The question here is at which biaxial strain in the (0001) plane the Fermi velocity of NiPtTe2 (R3m) reaches 7.151 ×10⁵ m/s, within 0.020 ×10⁵ m/s. We answer it with PBEsol calculations in GPAW. The available settings are limited to -1.6, -0.8, 0, +0.8 and +1.6 %.

Our first try is at -0.8 %, which gives 7.083 ×10⁵ m/s.
Too low so far. To see which way the value moves, we make a second run at -1.6 %, which gives 7.160 ×10⁵ m/s.
The result is close enough to the target, so we are done after two runs.